The question is this. At which biaxial strain in the (0001) plane does the mean nearest-neighbour distance of VMoS4 (P-6m2) reach 2.385 Å, within 0.001 Å? We answer it with calculations using PBE+D3(BJ) in VASP 6.6.1. Not every setting can be computed. The runs are limited to 0, +1, +2 and +3 %.

We start at 0 %. The result is 2.369 Å. Here the result is too low. Since stretching a crystal usually moves its atoms apart, we can tell where to look rather than guess. The next run uses +2 %, and it yields 2.385 Å. That is close enough to 2.385 Å, and we can stop here.